Which of these 8 crystals that contain chromium has a degree of spin polarisation near the Fermi level of 46.33 %, within 2.00 %? To find out, we calculate the degree of spin polarisation near the Fermi level candidate by candidate, with LDA (VWN) in FLEUR. The crystal structures used here had been relaxed beforehand with rev-vdW-DF2. Each candidate comes with a known mean atomic mass, listed here.

```
candidate  structure  mean atomic mass (u)
CrPtS4          P2/m                 62.55
CrTe2          P-3m1                102.40
Cr2TeSe         P4mm                 77.64
TaCrTe4        P-6m2                123.89
VCrTe4          P2/m                102.22
TaCrTe4         P2/m                123.89
CrWSb2Cl2      P-6m2                 91.71
CrS2       CdI2 type                 38.71
```

For crystals that contain chromium, earlier results suggest a simple trend: the mean atomic mass and the degree of spin polarisation near the Fermi level tend to move in opposite directions, so a higher mean atomic mass mostly means a lower degree of spin polarisation near the Fermi level. We let this trend guide the search. The first candidate is CrS2, and its degree of spin polarisation near the Fermi level comes out as 84.20 %. This is too high, so we turn to a crystal with a higher mean atomic mass: Cr2TeSe, whose mean atomic mass is 77.64 u. It gives 28.35 %. From a linear estimate based on the last two runs, the target should lie at a mean atomic mass near 65.11 u. The closest candidate left is CrPtS4, with 62.55 u. Its result is 46.40 %. This crystal is the one we were looking for, so the search ends here.